## Matching a required minimum direct gap within a set of crystals of three elements

Among 10 crystals of three elements, the search looks for one with a minimum direct gap of 1.852 eV, within 0.100 eV. Each candidate is calculated separately with r2SCAN in VASP. Values of the mean nearest-neighbour distance, known from earlier calculations, are available for every candidate:

\begin{tabular}{lrr}
\hline
candidate & structure & mean nearest-neighbour distance (Å) \\
\hline
ScIn5N6 & R3 & 2.1401 \\
BiSbSe4 & Cmcm & 2.5319 \\
LaAgO2 & R-3m & 2.1371 \\
GaAl3N4 & P3m1 & 1.8988 \\
TiWO5 & Pm & 1.8572 \\
K3SbBr6 & Fm-3m & 3.0836 \\
AlIn5As6 & P3m1 & 2.5921 \\
Zr3SiO8 & Pmmm & 2.0502 \\
ScTaO4 & I4\_1md & 1.9833 \\
B3SbAs2 & P3m1 & 2.0952 \\
\hline
\end{tabular}

Among crystals of three elements, a larger mean nearest-neighbour distance mostly goes with a smaller minimum direct gap, according to earlier results. This guides the choice of candidates. First calculated is B3SbAs2. Its minimum direct gap comes out as 1.714 eV. With the value too low, ScTaO4 follows, with a smaller mean nearest-neighbour distance of 1.9833 Å. It yields 3.972 eV. A straight line through the last two results puts the target at a mean nearest-neighbour distance of about 2.0884 Å. Of the remaining candidates, Zr3SiO8 comes nearest, at 2.0502 Å, and gives 1.899 eV. The result is close enough to the target, and the search stops at this crystal.